The aim is to find, among 10 crystals of space group R3m, one with a mean nearest-neighbour distance of 2.147 Å, give or take 0.040 Å. Candidates are calculated one by one with PBEsol in VASP.

For every candidate, the mean atomic mass is known in advance, as the table shows.

<table>
<tr><th>candidate</th><th>mean atomic mass (u)</th></tr>
<tr><td>CoAuSi2As2</td><td>77.0</td></tr>
<tr><td>InCdAsTe</td><td>107.4</td></tr>
<tr><td>Si3SnC4</td><td>31.4</td></tr>
<tr><td>Al4As2PN</td><td>37.8</td></tr>
<tr><td>Cs3RbAu7Sn2</td><td>161.6</td></tr>
<tr><td>BiSb6As</td><td>126.8</td></tr>
<tr><td>SrHfPt2Bi2</td><td>179.0</td></tr>
<tr><td>AlHO2</td><td>15.0</td></tr>
<tr><td>Si6SnC</td><td>37.4</td></tr>
<tr><td>Hg2PF</td><td>112.8</td></tr>
</table>

In earlier results for crystals of space group R3m, a larger mean nearest-neighbour distance mostly came with a higher mean atomic mass, so the mean atomic mass serves as a guide.

1. The first candidate is Hg2PF, with a mean nearest-neighbour distance of 2.458 Å.
2. That is too high, so a crystal with a lower mean atomic mass is next: CoAuSi2As2, whose mean atomic mass is 77.0 u. It gives 2.423 Å.
3. Too high, so the next pick has a lower mean atomic mass. That is Al4As2PN, at 37.8 u, and it comes out at 2.222 Å.
4. Above target. Next is Si3SnC4, chosen for its lower mean atomic mass (31.4 u), and it gives 1.859 Å.
5. That is too low, so a crystal with a higher mean atomic mass is next: Si6SnC, whose mean atomic mass is 37.4 u. It gives 2.158 Å.

This crystal meets the target, so the search is done.